Using PET-OMAD-S in UPET, we determined the share of Si replaced by Ge required for the density of PdSi (P2_13) to equal 8.1 g/cm³ within 0.1 g/cm³. Runs are available at 0, 25, 75 and 100 % and at no other settings.

The first run was performed at 100 % and gave 9.7 g/cm³. An extreme setting was used for the first run, and its value exceeded the target. The remaining candidates therefore all lay to one side of it. Moving to 75 % gave 9.3 g/cm³. As the shift was in the right sense but too small, the search continued to 25 %, where the value was 8.5 g/cm³.

Since the step did not go far enough, the next point was taken beyond it, at 0 %, giving 8.0 g/cm³. The result is within the tolerance, and no further runs were needed. In total the search took four runs. Interpolating the results, a value of exactly 8.1 g/cm³ would be expected at approximately 5.0 %.